To see at which biaxial strain in the (001) plane Mg2Zn2Te3Se (Pm) attains a minimum direct gap of 2.02 eV, within 0.01 eV, we run a sequence of calculations with B3LYP in VASP 6.6.1. For the structures themselves we relied on a previous relaxation with PBEsol. It is worth stating the constraint explicitly: the only settings available for runs are 0, +1, +2 and +3 %.

The first calculation is done at 0 %. It gives 2.13 eV. With the first run at one end of the range and its value too high, there is only one direction left to search. +1 % comes next and yields 2.11 eV. That moved toward the target without reaching it. The next run is further on, at +3 %, and gives 1.91 eV. A straight line through the last two runs reaches the target at about +1.9 %. The nearest available setting is +2 %, and it gives 2.02 eV. The result is close enough to the target of 2.02 eV, and no further runs are needed.

Set out in sequence, the runs just described are as follows.

| strain (%) | minimum direct gap (eV) |
|---|---|
| 0 | 2.13 |
| 1 | 2.11 |
| 3 | 1.91 |
| 2 | 2.02 |